The aim is to find the pressure giving GeAs2Te3S (Imm2) a volume per atom of 26.183 Å³, accurate to 0.100 Å³. Each run is a PET-OMat-S calculation in UPET. Any answer must be taken from the settings that can actually be run, which are 0, 1, 2 and 3 GPa.

Starting at 0 GPa, the result is 27.626 Å³. So far the result is too high, and we know that pressure lowers the volume per atom. That points to 1 GPa as the next setting. It gives 26.952 Å³.

A linear estimate from the last two runs gives about 2.1 GPa. The nearest setting we can use is 2 GPa, and it yields 26.371 Å³. Right direction, not far enough: the next run goes on to 3 GPa and gives 25.880 Å³. No setting meets the tolerance. The target of 26.183 Å³ lies between the results for 2 GPa and 3 GPa, which are neighbours among the available settings, but neither is close enough. The nearer of the two is 2 GPa, at 26.371 Å³. A straight line between the two results reaches the target at about 2.4 GPa.